## Finding the biaxial strain in the (11-20) plane at which GaN (wurtzite) reaches a target minimum direct gap

For GaN (wurtzite), the aim is to find the biaxial strain in the (11-20) plane at which the minimum direct gap comes to 2.57 eV, within 0.03 eV, using G0W0@PBE calculations in VASP. The crystal structures had been relaxed beforehand with PBE. Within this work, runs are possible at -1.2, 0, +1.2 and +2.4 % and at no other settings.

At 0 %, the first run yields 2.84 eV. The value is too high. Which way to move is not yet known from one run, so -1.2 % is tried next and gives 2.87 eV. The direction of the last step was wrong, and +2.4 %, on the opposite side, is tried next. The result is 2.37 eV. A straight line through the last two runs reaches the target at about +1.0 %. The nearest available setting is +1.2 %, and it gives 2.58 eV. This is within the tolerance, so the search ends here.